Search for the strain along [1-100] under uniaxial stress that yields a target minimum direct gap in Zn3GaInO6 (R3m)

A target minimum direct gap of 1.32 eV for Zn3GaInO6 (R3m), within 0.01 eV, is approached by varying the strain along [1-100] under uniaxial stress, with each run computed using RPBE in SIESTA. The geometries used here were obtained from an earlier relaxation with PBEsol. Runs could be performed at 0, +1.2, +2.4 and +3.6 % only.

An initial run at 0 % yields 1.38 eV.

The value from the first run at an extreme setting was found to be too high, which left settings on one side only. +2.4 % was taken next and gave 1.32 eV.

This result is within the tolerance, so the search was concluded.